## Selecting from crystals of space group P-4m2 by formation energy

The question is which of 10 crystals of space group P-4m2 reaches a formation energy of −3.12 eV/atom, with a tolerance of 0.10 eV/atom. LDA calculations in VASP 6.6.1 test one candidate at a time.

The following values of volume per atom for the candidates come from earlier calculations.

```
candidate   volume per atom (Å³)
ZrTiO4                     10.11
Nb6AuIr                    16.92
AlGaIn2As4                 24.74
RbInCuN2                   18.64
AlGaIn2N4                  12.74
AlGaIn2P4                  22.21
RbScCuN2                   17.62
NbAlO4                      9.64
Cu3AuAs2                   14.68
AlGaIn2Sb4                 30.87
```

Earlier results for crystals of space group P-4m2 show that those with a larger volume per atom mostly have a higher formation energy, and this guides the choice.

The first candidate is AlGaIn2P4, and its formation energy comes out as −0.35 eV/atom. That lies above the target. Choosing a smaller volume per atom leads to NbAlO4, at 9.64 Å³, which gives −3.10 eV/atom. Its result matches the target of −3.12 eV/atom within the tolerance, and the search stops after two runs.